The aim is to find which of 12 crystals of space group Amm2 has a Debye temperature of 1428.5 K within 20.0 K. Calculations with GFN1-xTB in tblite 0.8.0 treat the candidates one after the other.

The table below lists the mean atomic mass, which we know in advance for all candidates.

```
candidate     mean atomic mass (u)
Si7Sn                         39.4
B4PN3                         14.5
GaIn3AsN3                     66.4
Si5SnC2                       35.4
Al4As3P                       45.5
Al10GaInAs12                  56.4
ZrSi3C4                       27.9
HfSi3C4                       38.8
RhRu11                       101.2
Ga4SbAs3                      78.2
Si5GeSn2                      56.3
TiSi3C4                       22.5
```

The choice of candidates follows a trend seen in earlier results for crystals of space group Amm2. In these, a higher mean atomic mass usually comes with a lower Debye temperature.

The search begins with HfSi3C4, which yields 547.8 K.

A lower mean atomic mass should raise the result, so we calculate B4PN3, with 14.5 u, and find 1421.3 K.

This crystal is therefore the one we look for, and the search ends.